### Selection of a crystal with a target maximum zone-centre phonon frequency without LO shift from crystals with the hcp structure

A maximum zone-centre phonon frequency without LO shift of 245 cm⁻¹, within 6 cm⁻¹, was sought among 9 crystals with the hcp structure by calculating one candidate at a time with WC in SIESTA. Values of the volume per atom, obtained in earlier calculations, are available for all candidates and are listed below.

```
candidate  volume per atom (Å³)
Co                        10.44
Zr                        22.56
Ru                        13.49
Lu                        27.29
Ni                        10.48
Ti                        16.80
Rh                        13.71
Sc                        23.62
Li                        20.30
```

Earlier results for crystals with the hcp structure show that those with a larger volume per atom mostly have a lower maximum zone-centre phonon frequency without LO shift. This relation was used to guide the choice of candidates.

A value of 193 cm⁻¹ was obtained for the first candidate, Ti. As the value fell short of the target, Ni, whose volume per atom is smaller at 10.48 Å³, was calculated next and gave 310 cm⁻¹. Drawing a straight line through the last two results gives a volume per atom of about 13.99 Å³. Calculation of Rh, the nearest remaining candidate at 13.71 Å³, yielded 245 cm⁻¹. The result matches the target of 245 cm⁻¹, and the search among the crystals was ended.